Target mean nearest-neighbour distance of ZrHfS4 (P-3m1) and the corresponding biaxial strain in the (0001) plane

This memo sets out a search for the biaxial strain in the (0001) plane giving ZrHfS4 (P-3m1) a mean nearest-neighbour distance of 2.556 Å within 0.002 Å, using LDA calculations in SIESTA. For this study, calculations are possible at 0, +1.5, +3 and +4.5 % and at no other setting.

At +1.5 % the result is 2.534 Å. With the current result too low, the search moves to +3 %, because stretching a crystal usually moves its atoms apart. The new value is 2.546 Å. A straight line through the last two runs reaches the target at about +4.3 %. The nearest available setting is +4.5 %, which gives 2.557 Å. This is within tolerance of the target, so the search ends after three runs.